## A crystal with a given longitudinal speed of sound among crystals of space group Cm

We search 8 crystals of space group Cm for a longitudinal speed of sound of 2.36 km/s, allowing 0.20 km/s. One candidate at a time is calculated with PBE in GPAW.

The mean nearest-neighbour distance of every candidate is already known from earlier calculations. The table lists these values.

<table>
<tr><th>candidate</th><th>mean nearest-neighbour distance (Å)</th></tr>
<tr><td>Cs2Rb2Se3S3</td><td>2.739</td></tr>
<tr><td>Rb2K2Se3S3</td><td>2.688</td></tr>
<tr><td>AlGa5As6</td><td>2.491</td></tr>
<tr><td>Sc2AlInN4</td><td>2.171</td></tr>
<tr><td>GeSnS2</td><td>2.610</td></tr>
<tr><td>Si11Ge</td><td>2.372</td></tr>
<tr><td>SiGe3Sn2</td><td>2.515</td></tr>
<tr><td>TaNbP2</td><td>2.538</td></tr>
</table>

For crystals of space group Cm, earlier results link mean nearest-neighbour distance and longitudinal speed of sound: where the mean nearest-neighbour distance is larger, the longitudinal speed of sound is mostly lower. This trend guides the choice.

The first candidate is Rb2K2Se3S3, with a longitudinal speed of sound of 2.77 km/s. The result is too high. With a larger mean nearest-neighbour distance of 2.739 Å, Cs2Rb2Se3S3 is next and gives 2.31 km/s. This is the crystal sought. It was found after two runs.